Determination of the pressure at which Al2Ni2CuPt (P-4m2) attains a specified volume per atom

For Al2Ni2CuPt (P-4m2), the pressure is to be found at which the volume per atom equals 14.6 Å³ within 0.1 Å³. Runs are made with r2SCAN in VASP. Runs are limited to the following settings: 0, 5, 10 and 20 GPa.

The first run, at 0 GPa, gives 15.1 Å³.
So far the value is too high. It is known that pressure lowers the volume per atom, and the search is therefore moved to 10 GPa, where 14.2 Å³ results.
A linear estimate from the last two results places the target near 5.6 GPa. The closest setting available is 5 GPa, which yields 14.6 Å³.
The target of 14.6 Å³ is thus reached within the tolerance, and the search ends here.